## The mean nearest-neighbour distance across crystals that contain niobium and how to hit a target

This section looks for a crystal among 13 crystals that contain niobium whose mean nearest-neighbour distance is 2.8180 Å, give or take 0.0200 Å. Candidates are calculated one by one with rVV10 in VASP 6.6.1. We already know the mean atomic mass of each candidate, collected in the table below.

| candidate | structure | mean atomic mass (u) |
|---|---|---|
| Nb3MoS8 | Imm2 | 52.60 |
| NbTe2 | R3m | 116.04 |
| TiNbSe2S2 | P-3m1 | 60.47 |
| NbTe | P-3m1 | 110.25 |
| TiNbN2 | P4/mmm | 42.20 |
| NbMoS4 | C2/m | 52.85 |
| NbWTe4 | P-6m2 | 131.19 |
| NbSbSe4 | P-6m2 | 88.43 |
| HfNbN2 | P4/mmm | 74.85 |
| TaNbBi2 | Imm2 | 172.95 |
| NbMoSe3S | P3m1 | 76.30 |
| NbWSe4 | P-6m2 | 98.77 |
| Nb2WMoSe6S2 | Pm | 83.63 |

Earlier work on crystals that contain niobium suggests a helpful rule for them: where the mean atomic mass is higher, the mean nearest-neighbour distance is mostly larger as well. This guides the choice.

1. First up is TaNbBi2, which gives 2.9153 Å.
2. The last result is too high, which points to a crystal with a lower mean atomic mass. For NbWTe4, with 131.19 u, we get 2.8088 Å.

So this crystal is the one sought, found in two runs.